The aim is a lattice parameter b of 17.6142 Å for Ga3In3As4P2 (C222), within 0.0020 Å, and the share of Ga replaced by Al needed for it is determined by calculation (PBE, VASP). Only the settings 0, 33.3, 66.7 and 100 % are available for the runs.

A first run was made at 33.3 %, giving 17.6228 Å. As the value is too high and the direction could not yet be judged, a second run was carried out at 100 %. A value of 17.6077 Å was obtained. A straight line through the last two runs reaches the target at about 71 %. The nearest available setting, 66.7 %, was run next and gave 17.6140 Å. The value is accepted, since it falls within the tolerance of the target. The search ends after three runs.